## Determination of the share of Si replaced by Ge at which Zr4Pd3PtSi4 (Pm) attains a specified mean nearest-neighbour distance

For Zr4Pd3PtSi4 (Pm), the share of Si replaced by Ge is to be found at which the mean nearest-neighbour distance equals 2.587 Å within 0.002 Å. Runs are made with PET-OMat-S in UPET. The available settings are restricted to 0, 25, 50, 75 and 100 %.

A first calculation is made at 50 %, with the result 2.610 Å. This is too high. Since one run does not show which direction to take, a second run is made at 0 %, giving 2.588 Å. Agreement with the target within the tolerance is reached, and the search is closed, two runs having been made.